For In3Sb2P (Imm2), the strain along [100] under uniaxial stress is sought at which the transverse strain comes to 0.42 %, with a tolerance of 0.04 %. Each run uses PBEsol as implemented in VASP. The available runs are restricted to the settings -1.5, -0.75, +0.75 and +1.5 %.

The first run, at +1.5 %, gives -0.42 %.

As the current value is too low and a crystal that is stretched in one direction usually shrinks across it, the search moves to -0.75 %. The result there is 0.21 %.

A straight line through the last two runs reaches the target at about -1.50 %. The nearest available setting is -1.5 %, which gives 0.41 %.

The value is within the tolerance of the target, so the search stops here, after three runs in total.

All calculations are collected in the following table, in order of execution.

\begin{tabular}{lr}
\hline
strain (\%) & transverse strain (\%) \\
\hline
1.5 & -0.42 \\
-0.75 & 0.21 \\
-1.5 & 0.41 \\
\hline
\end{tabular}